This search targets a volume per atom of 12.656 Å³ (within 0.009 Å³) for Mg5Co9P7 (P-6) by varying the strain along [0001] under uniaxial stress. All runs use PET-OMat-S in UPET. For this question I was limited to -2, -1, 0, +1 and +2 %.

I start at +1 % and obtain 12.608 Å³. At this point my result was too low. It is known that stretching a crystal usually gives it more volume, so the next setting I chose was +2 %, and it yielded 12.656 Å³. This is close enough to 12.656 Å³ to meet the tolerance, and I stopped there.